This search looks for a crystal with an electron affinity of 3.631 eV, within 0.040 eV, among 16 films with (11-20) faces. Each candidate is calculated separately with PBE as implemented in GPAW. The crystal structures had been relaxed beforehand with LDA.

Earlier calculations give the following values of band gap for the candidates.

| candidate | crystal structure | film | band gap (eV) |
|---|---|---|---|
| CdHgSeS(11-20) | P3m1 | 8.4 Å | 1.3 |
| Ga3AsP2(11-20) | P3m1 | 7.7 Å | 1.1 |
| Al2Ga2In2As5N(11-20) | – | 8 Å, N at the surface | 1.0 |
| AlGaInAs3(11-20) | – | 8 Å, As at the surface | 1.1 |
| LiBSe2(11-20) | P3m1 | 8.8 Å | 1.3 |
| Ga4BiSbP2(11-20) | – | 8 Å, Bi at the surface | 0.8 |
| InCuPI(11-20) | R3m | 10.3 Å | 1.0 |
| Ga3SbP2(11-20) | P3m1 | 4.0 Å | 1.6 |
| GaInTe2(11-20) | R-3m | 4.2 Å | 0.4 |
| AlInAsP(11-20) | R3m | 6.1 Å | 0.4 |
| Ga2SbAs(11-20) | – | 8 Å, As at the surface | 1.2 |
| Si3GeSnC3(11-20) | P3m1 | 6.7 Å | 0.4 |
| AlGa2Sb3(11-20) | P3m1 | 8.6 Å | 0.6 |
| Al2Ga2In2SbAs5(11-20) | – | 8 Å, Sb at the surface | 1.0 |
| SnPbTe2(11-20) | R-3m | 8.9 Å | 0.6 |
| GaBSbAs(11-20) | R3m | 3.8 Å | 1.2 |

Among films with (11-20) faces, a larger band gap has in earlier results mostly gone with a smaller electron affinity, and the choice is made accordingly.

Starting with Al2Ga2In2SbAs5(11-20), the calculated electron affinity is 3.794 eV. Since the value exceeds the target, the search moves to a larger band gap and takes Ga2SbAs(11-20) (1.2 eV). Its result is 3.798 eV. Against the rule of thumb, Ga2SbAs(11-20) lies further from the target than the previous candidate. The band gap is therefore not the only factor, and the search goes on. With the value too high, the next choice is CdHgSeS(11-20), whose band gap of 1.3 eV is larger. The calculation gives 4.328 eV. The value for CdHgSeS(11-20) runs counter to the rule of thumb and moves away from the target. Factors other than the band gap evidently contribute, and further candidates are examined. With the value too high, the next choice is Ga3SbP2(11-20), whose band gap of 1.6 eV is larger. The calculation gives 3.637 eV. The value is within the tolerance of the target, so this is the crystal that was looked for, and four runs were needed.